This entry tracks a search over biaxial strain in the (0001) plane for MoP (NiAs type). The target is a mean nearest-neighbour distance of 2.4809 Å within 0.0010 Å, and each run uses rev-vdW-DF2 in VASP. Available settings for the runs: 0, +1, +2 and +3 %, and no others.

Starting point 0 % yields 2.4579 Å. Because stretching a crystal usually moves its atoms apart, a value that is too low means stepping toward +1 %. Result: 2.4652 Å. Fitting a straight line to the last pair of runs points to about +3.2 %. At +3 %, the nearest setting on offer, the result is 2.4804 Å. This meets the tolerance. Search finished.